Finding the biaxial strain in its plane at which Hf2TeSeS2 (single layer) attains a chosen band gap

At what biaxial strain in its plane does Hf2TeSeS2 (single layer) reach a band gap of 1.098 eV, within 0.008 eV? I addressed this with a series of r2SCAN calculations in VASP 6.6.1. Calculations can be carried out only at the following settings: 0, +0.5, +1 and +1.5 %.

I began at 0 % and obtained 0.925 eV. My first run, at an end of the range of settings, fell short of the target. With every remaining setting on one side of it, I continued with +0.5 % and obtained 0.984 eV.

The last two runs, joined by a straight line, point to about +1.47 %. At +1.5 %, the closest available setting, I obtained 1.095 eV. With this value inside the tolerance, I stopped the search after three runs in total.